Which of the crystals of three elements has the wanted mean nearest-neighbour distance

Among 11 crystals of three elements, I looked for one with a mean nearest-neighbour distance of 1.9962 Å, within 0.0300 Å. I calculated the mean nearest-neighbour distance with PBE in VASP, one candidate at a time. The table below gives the known mean atomic mass of every candidate.

| candidate | mean atomic mass (u) |
|---|---|
| LuTaO4 (I-4m2) | 70 |
| LaAl3Au (I4mm) | 83 |
| In3SbP2 (C222_1) | 88 |
| SrCu2O2 (I4_1/amd) | 49 |
| Nb6CN2 (P312) | 66 |
| Lu2Al3Fe (R-3m) | 81 |
| Fe3Co2Ni (P4/mmm) | 57 |
| Al3InN4 (Pm) | 31 |
| SiGe5Sn2 (P-42m) | 79 |
| MnNi6Pd (P4/mmm) | 64 |
| CdAg2Pb (Pmm2) | 134 |

In my earlier results for crystals of three elements, those with a higher mean atomic mass mostly also have a larger mean nearest-neighbour distance. I used this to guide the choice, but only within crystals of three elements.

For the first candidate, Al3InN4, I obtained 1.9260 Å. The value lies below the target, so I went on to Fe3Co2Ni, whose mean atomic mass is higher (57 u). It gave 2.4574 Å. Since the result was too high, the next candidate needed a lower mean atomic mass. I chose SrCu2O2, with 49 u, and got 1.9787 Å. With this result within the tolerance, the search is over after three runs, and this is the crystal I was after.